## Which of the crystals that contain bismuth has the wanted Young's modulus

Here the candidates are 9 crystals that contain bismuth, and the target is a Young's modulus of 92.96 GPa within 3.00 GPa. We compute it with PBE in CP2K for one crystal at a time. The table below lists the formation energy for each candidate, taken from earlier calculations.

| candidate | formation energy (eV/atom) |
|---|---|
| Li3Bi (Fm-3m) | -0.530 |
| BiVO4 (P2/m) | -1.510 |
| GaInBi2O6 (R3) | -1.201 |
| CuAuSnBi (P3m1) | -0.013 |
| YPdBi (half-Heusler) | -0.951 |
| Bi4As (I4/mmm) | 0.207 |
| LaAgBiSb (P4/nmm) | -0.680 |
| Bi5Sb3 (R3m) | 0.001 |
| PbBiSbO6 (P312) | -0.887 |

Previous results for crystals that contain bismuth indicate that the Young's modulus is mostly lower when the formation energy is higher. That helps us choose among the candidates.

Starting with LaAgBiSb, we find a Young's modulus of 77.34 GPa. The result is below target, so PbBiSbO6, with a lower formation energy of -0.887 eV/atom, is next. It gives 92.68 GPa. So this is the crystal we were looking for.